Matching a wanted band gap within a set of crystals that contain bismuth

Which of 8 crystals that contain bismuth has a band gap of 0.551 eV, within 0.050 eV? The band gap is calculated for one candidate at a time, with PBE in CP2K 2026.2. Before these calculations, the structures had been relaxed with r2SCAN+rVV10.

The mean atomic mass is known for all candidates. It is listed below.

| candidate | structure | mean atomic mass (u) |
|---|---|---|
| GeBiSb3Te7 | P3m1 | 128 |
| TaSn2BiO6 | Pmm2 | 72 |
| SnBiSbTe4 | C2/m | 137 |
| GeBiSb3Se7 | P3m1 | 100 |
| GeBiSb3S7 | P3m1 | 73 |
| Ca2TaBiO6 | Pmm2 | 57 |
| Sr2TaBiO6 | Pmm2 | 66 |
| Bi4Sb2Te8S | C2/m | 142 |

For crystals that contain bismuth, earlier results link the mean atomic mass and the band gap. A higher mean atomic mass mostly means a smaller band gap. The choice of candidates follows this rule.

Bi4Sb2Te8S is the first candidate. It gives 0.227 eV.

The result is below the target. The next choice is GeBiSb3Te7, with a lower mean atomic mass of 128 u. It gives 0.317 eV.

A straight line through the last two points suggests a mean atomic mass of about 92 u. The candidate left that comes nearest is GeBiSb3Se7, with 100 u. It gives 0.150 eV.

The result for GeBiSb3Se7 went the wrong way. The mean atomic mass is clearly not the only factor. The search goes on. Since the value is too low, we move to a lower mean atomic mass. The candidate is GeBiSb3S7 (73 u), which gives 0.530 eV.

This crystal meets the target. The search took four runs.